# Search over share of N replaced by P for a chosen lattice parameter a of ZrN (NiAs type)

Using PET-MAD-S 1.6 in UPET, I searched for the share of N replaced by P at which ZrN (NiAs type) has a lattice parameter a of 3.2507 Å, to within 0.0050 Å. The available runs cover 0, 5.56, 12.5 and 25 % and nothing in between.

I start at 12.5 % and get 3.2319 Å. Since the result is too low and one point gives no direction, I add a run at 5.56 %. It gives 3.1887 Å. That moved away from the target. I switch to 25 %, on the other side, and get 3.2515 Å. This result meets the target within the tolerance, and three runs were enough.

Each run discussed in this entry appears in the following table, in the order it was made.

| share replaced (%) | a (Å) |
|---|---|
| 12.5 | 3.2319 |
| 5.56 | 3.1887 |
| 25 | 3.2515 |